The strain normal to the plane of Zr3Hf2N5 (R-3m) is to be brought to 1.414 %, within 0.200 %, by choosing the biaxial strain in the (0001) plane. Calculations use PBE in VASP. Only the settings -3, -1.5, +1.5 and +3 % are available for calculation.

A first calculation at +1.5 % gives -1.274 %. The search has so far given a value that is too low. We used the fact that a crystal that is stretched in a plane usually gets thinner across it to choose the next setting. That setting is -3 %. The result is 2.632 %. A straight line through the last two runs reaches the target at about -1.6 %. The nearest available setting is -1.5 %, which gives 1.279 %. The target is met within the tolerance. The search ends with this run.